Identifying a crystal with a specified gap between filled and empty levels among germanium-doped crystals that contain sulfur

Calculations with HSE06 in the unnamed plane-wave code were used to find which of 10 germanium-doped crystals that contain sulfur has a gap between filled and empty levels of 2.082 eV, within 0.100 eV. We calculated one candidate at a time.

For each candidate, the distance to the site's neighbours has been calculated previously. The values are collected below.

| candidate | crystal structure | defect | mean distance to neighbours (Å) |
|---|---|---|---|
| Ga4CdBi4S | Cm | Ge-doped, cell of 30 atoms | 2.760 |
| In2Ag2Se3S | C2 | Ge-doped, cell of 32 atoms | 2.492 |
| SnS2 | Fd-3m | Ge-doped, cell of 48 atoms | 2.430 |
| ZnAg2SiS4 | Pc | Ge-doped, cell of 32 atoms | 2.224 |
| ZnCu2SiS4 | Pmn2_1 | Ge-doped, cell of 32 atoms | 2.232 |
| ZnS | P6_3mc | Ge-doped, cell of 36 atoms | 2.581 |
| SrCu2SiS4 | I-42m | Ge-doped, cell of 32 atoms | 2.207 |
| SiS2 | I-42d | Ge-doped, cell of 48 atoms | 2.225 |
| CuSbS2 | Pnma | Ge-doped, cell of 32 atoms | 2.576 |
| Cu2ZnSnS4 | I-4 | Ge-doped, cell of 32 atoms | 2.581 |

The search is guided by a trend seen in earlier results for germanium-doped crystals that contain sulfur. In these, a larger distance to the site's neighbours is mostly accompanied by a smaller gap between filled and empty levels.

1. For the first candidate, Ge-doped Cu2ZnSnS4, the gap between filled and empty levels came out as 0.945 eV.
2. The value was too low. The next candidate, Ge-doped SnS2, has a smaller distance to the site's neighbours of 2.430 Å, and it gave 2.015 eV.

It is therefore the crystal that was looked for. The search required two runs.